### Selection of a crystal with a specified formation energy from crystals of space group C222_1

The question addressed was which of 11 crystals of space group C222_1 attains a formation energy of -1.4985 eV/atom, within 0.1000 eV/atom. The formation energy was calculated successively for single candidates, using PBE with GPAW 26.7.0.

From earlier calculations, the following values of mean nearest-neighbour distance are available for the candidates.

| candidate | mean nearest-neighbour distance (Å) |
|---|---|
| SiCO4 | 1.4339 |
| GePb3C2 | 2.4104 |
| GeSn3C2 | 2.2974 |
| AlInBAs2P | 2.3106 |
| Si2C | 1.9411 |
| SiO2 | 1.6306 |
| GeO2 | 1.7681 |
| Ga2InAs3 | 2.5298 |
| SnSiO4 | 1.6996 |
| SnPb3C2 | 2.4527 |
| Si3GeC2 | 2.0069 |

For crystals of space group C222_1, it was found earlier that the formation energy is mostly higher where the mean nearest-neighbour distance is larger. This trend is used in selecting candidates.

SnPb3C2 was calculated first, yielding a formation energy of 1.1746 eV/atom. A result above the target was obtained, so SnSiO4 was selected, having a smaller mean nearest-neighbour distance of 1.6996 Å. The calculation gave -2.0008 eV/atom. A linear estimate from the last two results placed the target at a mean nearest-neighbour distance of about 1.8187 Å. The nearest candidate left was GeO2 (1.7681 Å), which gave -1.5378 eV/atom. The target of -1.4985 eV/atom is thus met within the tolerance, and the search is concluded after three runs.